### Search over biaxial strain in the (0001) plane for a prescribed maximum zone-centre phonon frequency without LO shift of AlGa2N3 (P3m1)

Using MACE with MACE-MPA-0+D3(BJ), we determined which biaxial strain in the (0001) plane brings the maximum zone-centre phonon frequency without LO shift of AlGa2N3 (P3m1) to 721.9 cm⁻¹, allowing a deviation of 2.0 cm⁻¹. Runs are available at 0, +1.5, +3 and +4.5 % and at no other settings.

The initial setting of 0 % results in 757.6 cm⁻¹.
Since the first run was made at an extreme setting and the value obtained was too high, the remaining settings all lie on one side. Of these, +1.5 % is the next, and it gives 743.4 cm⁻¹.
The last step went in the right direction but not far enough, so the next run was made further on, at +3 %. It gives 732.0 cm⁻¹.
From the last two runs, a linear estimate puts the target at approximately +4.3 %. At +4.5 %, the closest available setting, the value is 722.1 cm⁻¹.
With the target of 721.9 cm⁻¹ now matched within the tolerance, the search ends after four runs.